### Target lattice parameter a of LaBi (rock salt): scan over share of Bi replaced by Sb

Calculations with PET-OMat-S in UPET 0.3.1 were run for LaBi (rock salt) to find the share of Bi replaced by Sb giving a lattice parameter a of 6.6628 Å, within 0.0060 Å. Runs were limited to 0, 25, 50, 75 and 100 %, and the answer was sought among these settings only.

We started at 50 %, which gave 6.6069 Å. The value was below the target. Since a single run gave no direction, we tried 100 % next, which gave 6.5491 Å.

From the last two runs, a linear estimate placed the target near 2 %. We used the closest available setting, 0 %, and obtained 6.6625 Å. That result was close enough to 6.6628 Å, so the search stopped after three runs.